The biaxial strain in the (001) plane at which Be2SiSnP4 (I-4) attains a given density

At what biaxial strain in the (001) plane does the density of Be2SiSnP4 (I-4) come to 3.226 g/cm³, within 0.006 g/cm³? This is settled by calculations with PBEsol in VASP 6.6.1. No settings other than 0, +1, +2 and +3 % were accessible to the calculations.

The first run, at +2 %, gives 3.260 g/cm³.

The value so far is too high. Since stretching a crystal usually lowers its density, the next setting is +3 %, which gives 3.225 g/cm³.

The result meets the target of 3.226 g/cm³ within the tolerance, so the search stops here.